We look for the pressure at which GaB5P2N4 (Amm2) has a band gap of 0.580 eV, within 0.020 eV. All runs use PBE+D3(BJ) in Quantum ESPRESSO 7.5. Calculations can be run at 0, 1.5, 3 and 4.5 GPa and at no other settings.

The first run, at 0 GPa, gives 0.980 eV. Since the first run, at an extreme setting, came out too high, settings on only one side are left. Next: 3 GPa, giving 0.688 eV.

A straight line through the last two runs reaches the target at about 4.1 GPa. The nearest available setting, 4.5 GPa, gives 0.585 eV. That lies within tolerance of the target of 0.580 eV. The search ends after three runs.